This search looked for a crystal among 11 crystals that contain antimony whose mean nearest-neighbour distance was 2.8323 Å to within 0.0400 Å. Each candidate was calculated separately with rev-vdW-DF2 in VASP 6.6.1.

For each candidate, the mean atomic mass was known beforehand:

| candidate | structure | mean atomic mass (u) |
|---|---|---|
| MnSb2F12 | P-1 | 35 |
| Ge2BiSbO5 | P3m1 | 62 |
| InGe2SbSe5 | P3m1 | 86 |
| GeBiSbTe4 | Pm | 131 |
| GeSb4Se4 | P-3m1 | 97 |
| CuSn2SbF8 | P4mm | 48 |
| BSb | P-6m2 | 66 |
| AlBSbN | Pmm2 | 43 |
| GeSnSb4Te5S3 | Pm | 101 |
| B2SbN3 | Cmcm | 31 |
| Sn2SbS2Br3 | Cmc2_1 | 83 |

Earlier results for crystals that contain antimony showed that those with a higher mean atomic mass mostly had a larger mean nearest-neighbour distance. This guided the choice of candidates. The first calculation, for B2SbN3, gave 1.5542 Å. Being too low, the value called for a crystal with a higher mean atomic mass. GeSb4Se4, at 97 u, was chosen and gave 2.8521 Å. Its result lay close enough to the target of 2.8323 Å, so this was the crystal that was looked for.